## Setting biaxial strain in the (001) plane to reach a chosen strain normal to the plane in ZnBeTeS (Cm)

At which biaxial strain in the (001) plane does the strain normal to the plane of ZnBeTeS (Cm) reach -1.3 %, within 0.1 %? This is determined here through r2SCAN calculations in VASP. Calculations are available only at the following settings: -1.6, -0.8, +0.8 and +1.6 %.

A first calculation is made at -0.8 %, with the result 0.6 %. At this stage the result is too high. It is known that a crystal that is stretched in a plane usually gets thinner across it. The search therefore moves to +1.6 %, where the value is -1.3 %. With this result inside the tolerance, the search stops.